I look for a minimum direct gap of 2.4 eV, within 0.2 eV, among 13 crystals of space group C2/c. Each candidate is calculated separately with PBEsol in the unnamed code. I start from the mean nearest-neighbour distances calculated earlier for each candidate.

| candidate | mean nearest-neighbour distance (Å) |
|---|---|
| ThTi2O6 | 1.95 |
| CO2 | 1.38 |
| Nb2O5 | 1.86 |
| TiO2 | 1.81 |
| SbO2 | 2.01 |
| BiO2 | 2.12 |
| CaCdSi2O6 | 1.75 |
| MgH2SO5 | 1.38 |
| Sr3Si2Sb4 | 2.77 |
| KSbS2 | 2.62 |
| Pb3TeSe2 | 3.06 |
| Ca2In2O5 | 2.15 |
| BaTiS4 | 2.32 |

I rely on a trend seen in earlier results for crystals of space group C2/c: a larger mean nearest-neighbour distance usually means a smaller minimum direct gap.

First candidate: Nb2O5. Result: 2.7 eV.

That is above the target. Next is ThTi2O6, with a larger mean nearest-neighbour distance of 1.95 Å. Result: 3.4 eV.

Against expectation, ThTi2O6 ends up further from the target. Other things besides the mean nearest-neighbour distance matter. I carry on. To bring the result down, BaTiS4 is calculated next, with a larger mean nearest-neighbour distance of 2.32 Å. It gives 1.4 eV.

A straight line through the last two results puts the target at a mean nearest-neighbour distance of about 2.13 Å. Of those left, BiO2 comes nearest, at 2.12 Å. It gives 1.3 eV.

BiO2 went the wrong way, contrary to the rule of thumb. The mean nearest-neighbour distance does not decide everything. The search goes on. Being below the target, this result points to a smaller mean nearest-neighbour distance. SbO2, with 2.01 Å, was therefore calculated next and gives 2.4 eV.

This is the crystal I was looking for.